Search over the biaxial strain in the (111) plane for Li2O (antifluorite), target band gap 4.896 eV, tolerance 0.003 eV. Method PBEsol, program Quantum ESPRESSO. Available settings for the runs: -1.6, -0.8, 0, +0.8 and +1.6 %. No other values can be run.

The first calculation, at 0 %, yields 4.887 eV.

Below target. To find the direction, a second run at +1.6 %: 4.801 eV.

Direction reversed: run at −0.8 %, giving 4.896 eV.

The target was 4.896 eV, and this result is within tolerance. Done.